**Finding the strain along [010] under uniaxial stress that gives La2WO6 (P2_12_12_1) a chosen volume per atom**

This search looks for the strain along [010] under uniaxial stress at which the volume per atom of La2WO6 (P2_12_12_1) equals 15.27 Å³, to within 0.01 Å³. All runs are done with SevenNet-0 in SevenNet 0.13.0. The available settings are -1, 0, +1 and +2 %, and no others can be run.

A first run at +2 % gives 15.43 Å³. So far the result is too high. It is known that stretching a crystal usually gives it more volume. This points to 0 % as the next setting, which gives 15.31 Å³. A straight line through the last two points crosses the target at about -0.7 %. Of the available settings, -1 % is nearest. It gives 15.26 Å³. That meets the target within the tolerance, so the search finishes with three runs.